### Searching for a wanted effective electron mass across crystals of four elements

Our goal is a crystal with an effective electron mass of 0.575 mₑ, within 0.040 mₑ, chosen from 10 crystals of four elements. The calculations use PBE in GPAW, and we run them for one candidate at a time.

For each candidate, the minimum direct gap is already known from earlier calculations. The table that follows lists them.

```
candidate    structure  minimum direct gap (eV)
AlGa3SbP3          R3m                      0.5
ZrHf2SiO8         Amm2                      3.7
ZrPbSeO2        P4/mmm                      1.1
Mg2HfSiO6           R3                      4.8
ScAlSi2O7           C2                      4.6
KNaH2Se2            Pm                      2.3
ZrHfSn2O8          I-4                      3.0
ScAlBi2O6           R3                      3.0
Si3Ge2SnN8          C2                      2.2
Li2Al2TeSe3         C2                      2.6
```

When we choose among the candidates, a pattern from earlier results helps. In crystals of four elements, those with a larger minimum direct gap mostly also have a larger effective electron mass.

To begin, we calculate AlGa3SbP3 and obtain an effective electron mass of 0.101 mₑ. Too low, so next comes Si3Ge2SnN8 with a larger minimum direct gap of 2.2 eV, giving 0.289 mₑ. If we draw a straight line through the last two results, it reaches the target at a minimum direct gap of roughly 4.8 eV. The closest remaining candidate is Mg2HfSiO6 (4.8 eV), which gives 0.547 mₑ. This falls within the tolerance, so the search is complete after three runs, and this crystal is our answer.